This section describes a search among 8 crystals of space group P4/m that contain carbon for a formation energy of −0.30 eV/atom (tolerance 0.01 eV/atom). Candidates were calculated sequentially with PBEsol in VASP. Each candidate's volume per atom is already known from earlier calculations, and the values are tabulated as follows.

| candidate | volume per atom (Å³) |
|---|---|
| CaZrB4C4 | 9.43 |
| SrZrB4C4 | 9.99 |
| LaNdB4C4 | 11.03 |
| LaScB4C4 | 10.26 |
| SrHfB4C4 | 9.84 |
| CaHfB4C4 | 9.30 |
| CaTiB4C4 | 9.07 |
| CaTaB4C4 | 8.95 |

Earlier results for crystals of space group P4/m that contain carbon show that those with a larger volume per atom mostly have a lower formation energy, and this trend was used to guide the choice of candidates.

1. For SrHfB4C4, taken first, the result is −0.25 eV/atom.
2. The value lies above the target. The next candidate, LaScB4C4, has a larger volume per atom of 10.26 Å³ and yields −0.39 eV/atom.
3. The last two results, connected by a straight line, point to a volume per atom of around 9.99 Å³. Of those remaining, SrZrB4C4 lies nearest at 9.99 Å³ and yields −0.30 eV/atom.

Its value matches the target of −0.30 eV/atom within the tolerance, so this is the crystal being looked for.